Screening films that contain nitrogen for a prescribed ionisation energy

Among 8 films that contain nitrogen, one is to be found whose ionisation energy equals 5.7 eV within a tolerance of 0.1 eV. The candidates are calculated one after another, with MS2 in VASP. The geometries were taken from an earlier relaxation carried out with PBE.

The table below lists the band gap of the candidates, taken from earlier calculations.

| candidate | crystal structure | film | band gap (eV) |
|---|---|---|---|
| Al2B5N7(110) | – | 9 Å, Al at the surface | 0.428 |
| Si2GeN4(010) | P2_1/m | 7.5 Å | 1.111 |
| Si2N2O(010) | Cmc2_1 | 11.1 Å | 3.405 |
| Si3N4(0001) | P6_3/m | 5.9 Å | 2.546 |
| Sc2AlN3(10-10) | P-3m1 | 13.4 Å | 1.018 |
| InN(10-10) | wurtzite | 12.4 Å | 0.249 |
| Ge2N2O(010) | Cmc2_1 | 11.7 Å | 1.951 |
| BN(110) | – | 9 Å, B at the surface | 2.773 |

The selection is guided by earlier results for films that contain nitrogen, in which a larger band gap mostly accompanies a higher ionisation energy.

The first candidate is BN(110), and its ionisation energy is found to be 6.8 eV.

This is too high, so a crystal with a smaller band gap is taken next: Ge2N2O(010), whose band gap is 1.951 eV. It gives 6.8 eV.

Since the result exceeds the target, the next candidate should have a smaller band gap. Si2GeN4(010) is chosen (1.111 eV), and 6.0 eV is obtained.

Drawing a straight line through the two most recent results places the target near a band gap of 0.796 eV. The candidate closest to this is Sc2AlN3(10-10) (1.018 eV), which yields 4.0 eV.

On the basis of the results obtained and the rule used to guide the search, the required crystal is expected to have a band gap between 1.018 eV and 1.111 eV. None of the candidates not yet calculated falls within this interval. The closest value found is that of Si2GeN4(010), 6.0 eV, and the search is therefore ended after four runs.